I wanted to find the strain along a shortest lattice vector under uniaxial stress at which Fe2SeS (single layer) had a mean nearest-neighbour distance of 2.1680 Å, to within 0.0006 Å, and ran PBEsol calculations in CP2K 2026.2 to find it. I was limited to runs at -1.5, 0, +1.5 and +3 %, so no intermediate settings were tried.

I started at +3 %, which gave 2.1588 Å.

The result from the first run, made at an end setting, was too low. Because no setting existed past that end, the search could only continue in one direction, and 0 % gave 2.1678 Å.

With that run inside the tolerance, the search was complete after two runs.